The task is to find the biaxial strain in the (111) plane at which Cr4AlCuS8 (F-43m) has a density of 3.72 g/cm³, within 0.01 g/cm³. Calculations with MACE-MPA-0 in MACE provide the answer. For this task, you pick your runs from -1, -0.5, 0, +0.5 and +1 % and from nothing else.

The search begins at 0 %, which gives 3.74 g/cm³.

So far the result is too high. We know that stretching a crystal usually lowers its density. This tells us which side to search, and the next run uses +1 %, which gives 3.69 g/cm³.

Drawing a straight line through the last two results puts the target near +0.40 %. The run at +0.5 %, the nearest setting, gives 3.71 g/cm³.

This lies within the tolerance, so the search stops.